Tuning the density of GeSeS (P3m1) by biaxial strain in the (0001) plane

I wanted to find the biaxial strain in the (0001) plane at which GeSeS (P3m1) had a density of 4.983 g/cm³, to within 0.008 g/cm³, and ran PBE+D3(BJ) calculations in GPAW to find it. The set of settings open to calculation was -2.4, -1.6, -0.8 and 0 %, and nothing else.

My first run was at 0 %. It gave 4.917 g/cm³. The result so far was too low, and stretching a crystal usually lowers its density. That pointed to -0.8 % as the next setting, which gave 4.961 g/cm³. That moved in the right direction but fell short, so I went further, to -1.6 %, which gave 5.003 g/cm³. The search ended without a match. 4.983 g/cm³ lay between the results for the neighbouring settings -1.6 % and -0.8 %, yet both missed it by more than the tolerance. I reported -1.6 %, which gave 5.003 g/cm³, as the closest. Linear interpolation between the two put the target at roughly -1.22 %.

For reference, these were all the runs, in the order they were done:

| strain (%) | density (g/cm³) |
|---|---|
| 0 | 4.917 |
| -0.8 | 4.961 |
| -1.6 | 5.003 |